## NbMoN2 (P-6m2): control of the lattice parameter c by variation of the pressure

The pressure at which the lattice parameter c of NbMoN2 (P-6m2) reaches 5.7065 Å, within 0.0020 Å, is determined from calculations with PBE in Quantum ESPRESSO. The set of settings for which runs are possible is limited to 0, 2.5, 5, 7.5 and 10 GPa.

The initial run is performed at 0 GPa and gives 5.7163 Å. Because pressure usually shortens the lattice parameters, and the current value is too high, the search was moved to 5 GPa. There, 5.6948 Å was obtained. A linear estimate from the last two runs places the target at about 2.3 GPa. The calculation is therefore performed at 2.5 GPa, the closest available setting, and yields 5.7053 Å. Since the deviation from 5.7065 Å is within the tolerance, this setting was accepted and the search was terminated after three runs.